We search for the strain along [001] under uniaxial stress that brings the density of Mn2AlCo4Ge (P4/mmm) to 8.02 g/cm³, within 0.01 g/cm³, using r2SCAN calculations in VASP. Only the settings -1.5, 0, +1.5 and +3 % are accessible to the calculations.

A first run at 0 % gives 8.10 g/cm³. The value so far is too high. Since stretching a crystal usually lowers its density, the next setting is +1.5 %, which gives 8.06 g/cm³. Fitting a straight line to the last two runs puts the target near +3.0 %. At +3 %, the nearest available setting, the result is 8.02 g/cm³. The result is within tolerance, which ends the search after three runs.